### Finding the pressure that gives MnCuB8 (C2/m) a chosen density

Using PET-OMat-S in UPET, we look for the pressure that brings the density of MnCuB8 (C2/m) to 4.390 g/cm³, within 0.006 g/cm³. Calculations are available at 0, 1.5, 3 and 6 GPa and at no other settings.

The first run, at 6 GPa, gives 4.483 g/cm³.

At this point the value is too high. It is known that pressure raises the density, so the search moves to 1.5 GPa. The result there is 4.392 g/cm³.

Since this is close enough to 4.390 g/cm³, the search is complete.